## Screening crystals of three elements for a target band gap

The task is to find, among 12 crystals of three elements, a crystal with a band gap of 6.4 eV, within 0.2 eV. Candidates are calculated one at a time with AM05 in VASP. The crystal structures had been relaxed beforehand with LDA. The candidates and their known mean atomic mass are as follows.

| candidate | structure | mean atomic mass (u) |
|---|---|---|
| Hg2AsI | R3m | 151 |
| GaAlAs2 | R3m | 62 |
| Mn4Hg3Pd | Im-3m | 116 |
| ZrHfO4 | P-4m2 | 56 |
| BaClF | half-Heusler | 64 |
| WSb2O6 | Aea2 | 58 |
| ZrGeO4 | P-4m2 | 38 |
| Pt7Si2Ge2 | P3m1 | 142 |
| BaCO3 | C2/m | 39 |
| CoNiGe2 | Pmc2_1 | 66 |
| Cu2IN | I-4m2 | 67 |
| CaClF | half-Heusler | 32 |

As a guide, earlier data on crystals of three elements show that the band gap is mostly smaller for those whose mean atomic mass is higher. For BaCO3, the first candidate, the band gap comes out as 4.5 eV. The value lies below the target, so CaClF, whose mean atomic mass is lower at 32 u, is calculated next. It gives 6.3 eV. The search ends here, since this crystal meets the target within the tolerance.